Selection among crystals that contain ruthenium by net spin moment per atom

From a set of 14 crystals that contain ruthenium, a crystal with a net spin moment per atom of 1.2 μB is sought, with a tolerance of 0.1 μB. The net spin moment per atom is computed for one candidate at a time using PBE in FLEUR MaX-R8.1. For all candidates, the density of states near the Fermi level has already been calculated. The values are collected below.

```
candidate          DOS within 0.2 eV of the Fermi level (states/eV per atom)
Co2RuSi (Heusler)                                                      1.133
CoNiRu (P3m1)                                                          1.439
Al3CoPtRu (P4mm)                                                       0.323
CoAg2Ru (Heusler)                                                      1.129
CoRu (Cmmm)                                                            1.569
Ti2MnRu (P4/mmm)                                                       0.626
MnNi4Pt2Ru (Pmm2)                                                      1.264
Ni3Ru (R-3m)                                                           1.698
Sr2NbRuO6 (I4/m)                                                       0.335
Ba2NbRuO6 (Fm-3m)                                                      0.351
Sr2ZrRuO6 (I4/m)                                                       0.271
Co2RhRu (Cm)                                                           1.290
Co2NiRu (Pmm2)                                                         1.223
AlCoRuSn (P4mm)                                                        0.344
```

For crystals that contain ruthenium, previous results indicate that the net spin moment per atom is mostly larger where the density of states near the Fermi level is higher. The next candidate is chosen on this basis. The first calculation is carried out for MnNi4Pt2Ru and yields a net spin moment per atom of 1.0 μB. The value lies below the target. The search therefore moves to CoRu, whose density of states near the Fermi level of 1.569 states/eV per atom is higher, and obtains 1.2 μB. This crystal is therefore the one sought, and the search ends after two runs.